**Setting the minimum direct gap of NaInO2 (R-3m) through the choice of pressure**

The aim is the pressure that brings the minimum direct gap of NaInO2 (R-3m) to 2.8 eV, within 0.1 eV. Calculations with PBE in Elk answer this. Runs exist for 0, 5, 10 and 20 GPa and for no other setting.

The first run, at 0 GPa, gives 2.0 eV. The first run used an extreme setting and gave a value below the target, so only settings on one side remain. The next is 10 GPa, which gives 2.4 eV. From a straight line through the last two results, the target lies at about 20.0 GPa. We run at 20 GPa, the nearest setting available, and obtain 2.8 eV. This lies within tolerance, so the search stops after three runs.

For reference, the complete sequence of runs is tabulated below.

| pressure (GPa) | minimum direct gap (eV) |
|---|---|
| 0 | 2.0 |
| 10 | 2.4 |
| 20 | 2.8 |